**Volume per atom of GaAlSb2 (R3m) as a function of share of Sb replaced by As**

PBE calculations in GPAW 26.7.0 locate the share of Sb replaced by As that gives GaAlSb2 (R3m) a volume per atom of 24.454 Å³, within 0.300 Å³. The available runs cover 0, 25, 50, 75 and 100 % and no settings in between.

The first run, at 25 %, gives 28.418 Å³.

The value exceeds the target. A single run gives no direction, so we try 0 % next and get 30.078 Å³.

From the last two runs, a linear estimate gives about 85 %. The closest setting is 75 %, and it gives 25.325 Å³.

A linear estimate from the last two results points to roughly 89 %, so the next run goes to 100 %, the closest available setting, and returns 23.838 Å³.

No setting meets the tolerance. The target of 24.454 Å³ lies between the results for the neighbouring settings 75 % and 100 %, but neither result comes close enough. The nearer one is 100 %, with 23.838 Å³, and a straight line between the two results reaches the target at about 90 %.